### Picking a crystal by its shear modulus: a look at crystals that contain scandium

Here the goal is a shear modulus of 107 GPa, to within 4 GPa, and the candidates are 12 crystals that contain scandium. Using PET-OMat-S in UPET, we calculate them one at a time. Earlier calculations already give the formation energy of each candidate, as listed below.

```
candidate,formation energy (eV/atom)
Lu3Sc5Se (P-62m),-0.34
YScGaN3 (P3m1),-1.19
YSc2In2N5 (I4mm),-0.98
Sc6Cr2CN (Fm-3m),-0.33
Sc2Al2GaInN6 (P1),-0.93
Sc5FeN6 (P-3m1),-1.60
ScMn2Sb2 (P-3m1),-0.15
ScNbSn4 (I422),-0.20
Sc3AlGaN5 (Cm),-1.38
YSc6InN8 (C2/m),-1.63
La3ScAg4 (Im-3m),-0.22
ScZrMnCo (P4mm),-0.18
```

The choice is guided by a pattern seen earlier in crystals that contain scandium. Those whose formation energy is higher mostly have a lower shear modulus. The first candidate is Sc2Al2GaInN6, with a shear modulus of 101 GPa. The result is below the target, so we turn to a crystal with a lower formation energy, namely YSc2In2N5 (-0.98 eV/atom), which gives 104 GPa. So this is the crystal we set out to find, and it took two runs to get there.